## Finding the biaxial strain in the (0001) plane that gives PtS2 (CdI2 type) a chosen volume per atom

The task is to find the biaxial strain in the (0001) plane at which PtS2 (CdI2 type) has a volume per atom of 17.245 Å³, to within 0.009 Å³. The calculations use PBE+D3(BJ) in the unnamed code. Only the following settings are available for runs: -1.6, -0.8, 0, +0.8 and +1.6 %.

At 0 %, the starting point, the result is 17.268 Å³.
Here stretching a crystal usually gives it more volume. With the value so far too high, that places the next run at -1.6 %, and the result there is 17.222 Å³.
If the value changes linearly, the target lies at about -0.80 %. So we take -0.8 %, the nearest setting, and find 17.245 Å³.
The value falls within the tolerance, so no further runs are needed. In all, the search took three runs.

The runs discussed so far are summarised below, in the sequence in which they were performed.

| strain (%) | volume per atom (Å³) |
|---|---|
| 0 | 17.268 |
| -1.6 | 17.222 |
| -0.8 | 17.245 |